### Finding the pressure that gives LuYAl2O6 (P4/mmm) a chosen lattice parameter a

Using LAK in VASP, we vary the pressure for LuYAl2O6 (P4/mmm) until its lattice parameter a comes to 3.6728 Å, within 0.0020 Å. The set of possible settings is limited to 0, 1.5, 3, 4.5 and 6 GPa.

Our first run is at 0 GPa. It yields 3.6886 Å. The value so far is too high. Since pressure usually shortens the lattice parameters, the next run uses 3 GPa, which gives 3.6726 Å. That is within the tolerance, which ends the search after two runs. An interpolation between the runs puts the exact value of 3.6728 Å at about 2.96 GPa.